### Finding the pressure that gives ZnAu2SiS4 (I-42m) a target minimum direct gap

This search asks which pressure gives ZnAu2SiS4 (I-42m) a minimum direct gap of 1.013 eV, within 0.010 eV. The calculations are done with r2SCAN in VASP 6.6.1. Runs can be done at 0, 2, 4 and 6 GPa, but not at any setting in between or beyond.

At 0 GPa, the first result is 0.771 eV.

The first run used the setting at one end of the range, and its value came out too low. That leaves only settings on one side, so the next run uses 2 GPa. It gives 0.856 eV.

A linear estimate from the last two runs points to about 5.7 GPa. We use 6 GPa, the nearest setting we can run, and obtain 1.008 eV.

This result is close enough, so no further runs are needed.